## Finding the biaxial strain in the (0001) plane that gives Al2InN3 (P3m1) its wanted minimum direct gap

For Al2InN3 (P3m1), we search for the biaxial strain in the (0001) plane that yields a minimum direct gap of 1.90 eV within 0.01 eV, running G0W0@PBE calculations in ABINIT 10.8.3. All calculations start from structures that PBEsol had already relaxed. We restrict the runs to -4.5, -3, -1.5 and 0 %, and no intermediate settings are computed.

The first run, at 0 %, gives 2.08 eV.

With the first run at the edge of the range and its value too high, every remaining candidate lies on one side. The search turns to -3 % and obtains 1.90 eV. This is within the tolerance of the target value, so the search ends.